## Finding the biaxial strain in the (001) plane that gives Si2GeN4 (P2_1/m) a set effective hole mass

At which biaxial strain in the (001) plane does Si2GeN4 (P2_1/m) reach an effective hole mass of 1.303 mₑ, within 0.009 mₑ? PBE calculations in VASP answer this. Only the settings -1.6, -0.8, 0, +0.8 and +1.6 % are available for runs.

The run at 0 % comes out at 1.152 mₑ. Too low, but which way to go is not yet known. At −0.8 %: 1.211 mₑ.

The last two runs, joined by a straight line, point to about −2.05 %. At −1.6 %, the closest available, the result is 1.302 mₑ. This lies within the tolerance. Done after three runs.